**Change in volume per atom across gallium-doped crystals that contain nitrogen: search for a target value**

Using the unnamed code with PBE, candidates from 10 gallium-doped crystals that contain nitrogen are calculated one by one until one has a change in volume per atom of 1.63 % within 0.10 %. Each candidate's distance to the site's neighbours, known from earlier calculations, is shown in the table.

```
candidate  crystal structure                      defect  mean distance to neighbours (Å)
Ti3Si3N8                 P-6  Ga-doped, cell of 42 atoms                            1.939
HfSi5N8                   Pm  Ga-doped, cell of 42 atoms                            1.899
Zn2GeSnN4                 Pc  Ga-doped, cell of 32 atoms                            1.958
ZnSiN2                Pna2_1  Ga-doped, cell of 32 atoms                            1.928
Sc6In2CN               Fm-3m  Ga-doped, cell of 40 atoms                            3.152
ScInN2                  R-3m  Ga-doped, cell of 32 atoms                            2.245
Si3Ge3N8                Imm2  Ga-doped, cell of 28 atoms                            2.031
SiGeSnN4              P2_1/m  Ga-doped, cell of 28 atoms                            1.937
Al2PN                    R3m  Ga-doped, cell of 52 atoms                            2.011
HfSiN2O                 P2_1  Ga-doped, cell of 30 atoms                            1.906
```

Earlier results for gallium-doped crystals that contain nitrogen show that those with a larger distance to the site's neighbours mostly have a smaller change in volume per atom. This guides the choice.

1. A first calculation, for Ga-doped Sc6In2CN, returns -0.66 %.
2. With the value too low, Ga-doped ScInN2 is tried next for its smaller distance to the site's neighbours of 2.245 Å. Result: -1.54 %.
3. Contrary to the rule of thumb, Ga-doped ScInN2 takes the result away from the target, showing that distance to the site's neighbours is not the whole story. Searching continues. With the value too low, Ga-doped HfSi5N8 is tried next for its smaller distance to the site's neighbours of 1.899 Å. Result: 1.70 %.

With a result matching 1.63 %, this crystal is the one looked for. It took three runs.